For C (diamond), which biaxial strain in the (001) plane gives a band gap of 4.64 eV within 0.06 eV? Calculations with G0W0@PBE in VASP decide. Structural relaxation was done separately, with PBEsol. Only the settings 0, +1.2, +2.4 and +3.6 % are available for calculation.

The first run is at 0 % and gives 5.50 eV. Since the first run already sat at an end of the range and came out too high, every remaining candidate lies on one side of it. Next: +2.4 %. Result: 4.62 eV. This is close enough to the target, and the search ends here after two runs. Exact value 4.64 eV: at about +2.35 %, by interpolation between runs.